At which biaxial strain in the (001) plane does the in-plane stress of HfTiN2 (Pmmn) come to 7.4 GPa, within 0.8 GPa? We run PBE calculations in CP2K to find out. At present the workflow accepts just the settings -1.5, -0.75, +0.75 and +1.5 %.

The first run, at -0.75 %, gives -4.3 GPa. The result so far is too low. Since more stretching needs more tensile stress, the search moves to +1.5 %, which gives 7.8 GPa. The value is close enough to 7.4 GPa, so no further runs follow. If we interpolate between the runs, exactly 7.4 GPa falls at about +1.426 %.